The task is to find the share of Te replaced by S at which In3Sb3Te8Se (Cm) has a mean nearest-neighbour distance of 2.6783 Å, to within 0.0200 Å. Each run uses PBE+D3(BJ) in VASP. Runs can only be done at 0, 37.5, 50, 75 and 100 %. Nothing in between is available.

At 37.5 %, the first calculation yields 2.7811 Å. The first value lies above the target. Which way to move is not yet known, so a second run follows at 50 %, with 2.7441 Å.

A straight line through the two latest runs crosses the target at about 72 %. The run at 75 %, nearest to this, gives 2.6883 Å. The target of 2.6783 Å is met within the tolerance, and the search finishes after three runs.

Below, the runs discussed above are listed in the sequence in which they were performed.

```
share replaced (%)	mean nearest-neighbour distance (Å)
37.5	2.7811
50	2.7441
75	2.6883
```